Aim: find the thickness of a hydrogen-capped film with (0001) faces at which Si (P6_3/mmc) has an ionisation energy of 4.446 eV, within 0.010 eV, using PBE in GPAW 26.7.0. All crystal structures had been relaxed with another method, PBEsol, before these runs. Runs are possible only at 6.3, 9.5, 12.6 and 15.8 Å.

The first run, at 6.3 Å, gives 4.669 eV.

Because the first run already sits at the end of the available range and its result is too high, the search continues on the one remaining side with 9.5 Å, which yields 4.526 eV.

The last step moved toward the target but fell short, so the next run is at 12.6 Å, further on. It gives 4.451 eV.

The result is within tolerance, which ends the search after three runs.